### Searching crystals of space group Cm that contain phosphorus for a target density

Using MACE-MPA-0 in MACE 0.3.16, we calculate the density of 12 crystals of space group Cm that contain phosphorus one by one until one reaches 4.354 g/cm³, within 0.090 g/cm³.

For all candidates the mean atomic mass is known beforehand. The table below gives it.

| candidate | mean atomic mass (u) |
|---|---|
| AlGa5AsP5 | 50 |
| AlIn3P4 | 62 |
| Ga7SbAs7P | 73 |
| Ca2Si2AsP2Br3 | 51 |
| Ga5SbAs2P2 | 68 |
| Ga5As4P | 68 |
| Ga5In3SbAsP6 | 67 |
| Na4Mg4Sb3P | 49 |
| Ga8SbAsP6 | 59 |
| Ga6AsP5 | 54 |
| Al4Ga3As6P | 57 |
| YAl3P4 | 37 |

Within crystals of space group Cm that contain phosphorus, the density has mostly been higher where the mean atomic mass is higher, according to earlier results. This rule, limited to crystals of space group Cm that contain phosphorus, steers the choice of candidates. The first calculation, for Ga6AsP5, gives a density of 4.241 g/cm³. The value is too low. A higher mean atomic mass should help, so Al4Ga3As6P (57 u) is next. Its result is 4.094 g/cm³. The result for Al4Ga3As6P moved away from the target, against the rule of thumb, so the mean atomic mass is not all that counts. The search continues. Since the result lies below the target, we turn to a crystal with a higher mean atomic mass. This is Ga8SbAsP6, at 59 u, and it gives 4.400 g/cm³. That is within the tolerance of the target, and this crystal is the one we wanted.